At which strain along [010] under uniaxial stress does the band gap of MgZnSi2N4 (Pc) reach 3.784 eV, within 0.008 eV? I ran vdW-DF2 calculations in SIESTA to find out. The geometries used here were relaxed with PBEsol first. The runs are limited to the following settings: -1.2, 0, +1.2 and +2.4 %.

Starting point 0 %, result 3.895 eV.

That's too high, and one run doesn't show which way to go, so the next is at −1.2 %. It gives 3.935 eV.

The last two runs, joined by a straight line, hit the target at roughly +3.3 %. +2.4 % is the nearest setting I can use, and it gives 3.783 eV.

Good enough. The search ends here, after three runs in total.